Calculations with MACE-MPA-0+D3(BJ) in MACE 0.3.16 are used to locate the biaxial strain in the (001) plane at which the density of Ba2TiSnO6 (P4/mmm) equals 6.71 g/cm³ to within 0.02 g/cm³. Runs are available only at -1.5, 0, +1.5 and +3 %.

The search starts at 0 %, where the value is 6.58 g/cm³.

The current value is too low, and stretching a crystal usually lowers its density. This points to -1.5 % as the next setting. It gives 6.71 g/cm³. This meets the target of 6.71 g/cm³ within the allowed deviation. No further runs are needed.